Target: a density of 6.24 g/cm³ ± 0.01 g/cm³ for AlNi (CsCl type). The setting varied is pressure, and each run is a PBEsol calculation in Quantum ESPRESSO. The available settings are limited to 0, 2.5, 5 and 7.5 GPa.

A first calculation at 0 GPa returns 6.06 g/cm³. The value so far is too low. Since pressure raises the density, the next run used 5 GPa, which gave 6.24 g/cm³. This is within the tolerance of the target, so the search ends here.